The task: find, among 13 crystals that contain gallium, a crystal whose formation energy comes within 0.10 eV/atom of −2.79 eV/atom. VASP 6.6.1 computes one candidate after the other with r2SCAN. The table below shows the volume per atom of every candidate, taken from earlier calculations.

```
candidate,structure,volume per atom (Å³)
GaIn3Cd2O8,R-3m,13.4
Y2GaTlO6,R3,13.2
GaInSbAs,I-4m2,28.7
Al3GaBiAs3,R3m,25.0
BaGaSn4,P3m1,29.1
Al2GaInSb4,P1,30.7
AlGa3SbAs3,Cm,24.3
Al2Ga3InP3N3,P31m,15.9
TiGaAu,half-Heusler,18.5
LuAlGa2O6,Cm,11.4
GaInBi2,P4/mmm,27.5
AlGa3P4,P-4m2,20.3
Ga5SbAs2N4,P3m1,15.4
```

The search draws on a trend in earlier results for crystals that contain gallium. Those with a larger volume per atom mostly show a higher formation energy. We begin with AlGa3SbAs3, which gives −0.41 eV/atom. That is too high, so we pick a crystal with a smaller volume per atom: LuAlGa2O6, with 11.4 Å³. It gives −2.74 eV/atom. That matches the target of −2.79 eV/atom, and the search ends after two runs.